Matching a target effective hole mass among crystals of space group Pm

Among 11 crystals of space group Pm, we look for a crystal whose effective hole mass equals 0.72 mₑ within 0.06 mₑ. Each candidate is calculated in turn with LDA in CP2K. The calculations start from structures relaxed with PBE. Earlier calculations report the minimum direct gap of all candidates, and the table below summarises these values.

```
candidate   minimum direct gap (eV)
ScGa2BN4                      2.244
Si3Ge3N8                      3.347
Ga3InN4                       0.798
AlIn5P6                       0.521
Si3GeSn2N8                    1.993
Al2GaN3                       3.051
MgZn2CdO4                     0.569
Mg3CdGe4O8                    1.263
Mg2ZnCdO4                     1.009
ScGa2BP4                      0.816
Ca2ZnCdO4                     1.467
```

In earlier results for crystals of space group Pm, the effective hole mass is mostly larger where the minimum direct gap is larger. This guides which candidate we examine next.

Starting with Ca2ZnCdO4, we find an effective hole mass of 1.32 mₑ. Since the result is too high, the next candidate has a smaller minimum direct gap. For AlIn5P6 (0.521 eV), we obtain 0.12 mₑ. The last two results place the target at a minimum direct gap of about 0.994 eV on a straight line. Nearest among the remaining crystals is Mg2ZnCdO4 (1.009 eV), which gave 0.71 mₑ. The result identifies this crystal as the one sought.